# Finding the share of P replaced by Sb that gives AlInAsP (P3m1) a chosen volume per atom

At which share of P replaced by Sb does the volume per atom of AlInAsP (P3m1) reach 27.96 Å³, within 0.20 Å³? Calculations with PBE in VASP answer this. Runs are possible at 0, 33.3, 66.7 and 100 %, and not at any setting in between.

The search starts at 33.3 %, with a result of 26.35 Å³. This lies below the target. To see which way the value moves, a second run is made at 100 %, which gives 29.86 Å³.

The last two results, joined by a straight line, reach the target at about 64 %. A run at 66.7 %, the nearest setting, gives 28.01 Å³. Since this falls within the tolerance, the search is complete after three runs.